Dependence of the volume per atom of W2TeSe2S (P3m1) on the biaxial strain in the (0001) plane

Calculations with rev-vdW-DF2, performed in VASP 6.6.1, are used to find the biaxial strain in the (0001) plane at which W2TeSe2S (P3m1) has a volume per atom of 21.026 Å³, allowing a deviation of 0.040 Å³. Calculations are available only at the settings -0.8, 0, +0.8 and +1.6 %.

A first calculation at +1.6 % gives a value of 21.548 Å³. It is established that stretching a crystal usually gives it more volume. Since the value so far is too high, the search moved to +0.8 %, where the calculation gave 21.284 Å³. From the last two runs, a linear estimate puts the target at roughly +0.02 %. At 0 %, the nearest setting available, the result is 21.037 Å³. That result is within the tolerance, and the search is complete after three runs.